Question: which biaxial strain in the (001) plane brings the in-plane stress of FeN (zinc blende) to 3.4 GPa, within 0.7 GPa? Method: r2SCAN in VASP. The settings that can be computed are -2.4, -1.2, +1.2 and +2.4 %.

The search starts at -1.2 %. The result there is -3.5 GPa. So far the result is too low. Since more stretching needs more tensile stress, the search moves to +1.2 %. The value there is 3.6 GPa. This is within the tolerance of the target. The search ends. By interpolation, exactly 3.4 GPa corresponds to about +1.13 %.